The strain along [11-20] under uniaxial stress at which the volume per atom of Sc2AsTe (R-3m) equals 22.90 Å³ within 0.02 Å³ is sought. Calculations are carried out with HSE06 in the unnamed code. The available settings are limited to 0, +1, +2 and +3 %, and no runs are possible at other values.

The initial setting is 0 %, for which the calculation gives 22.70 Å³. Because stretching a crystal usually gives it more volume and the current value is too low, +2 % is chosen for the next run. It yields 22.91 Å³.

The search therefore ends, the target of 22.90 Å³ having been reached within the tolerance after two runs. Interpolating between the calculated points, the setting for exactly 22.90 Å³ is estimated to be about +1.90 %.